## Reaching a target density in GaAs (Pa-3) by varying the biaxial strain in the (111) plane

The task is to find the biaxial strain in the (111) plane that brings the density of GaAs (Pa-3) to 5.765 g/cm³, within 0.020 g/cm³. Each run is an LDA calculation in GPAW 26.7.0. Runs are available only at -3, -1.5, 0, +1.5 and +3 %.

First run: at 0 %, the result is 5.876 g/cm³. So far the value is too high. We know that stretching a crystal usually lowers its density. The search therefore moves to +3 %. The result is 5.636 g/cm³. Fitting a straight line to the last two runs gives about +1.4 %. So the next run is at +1.5 %. It gives 5.755 g/cm³. That result is close enough to the target of 5.765 g/cm³. The search stops here.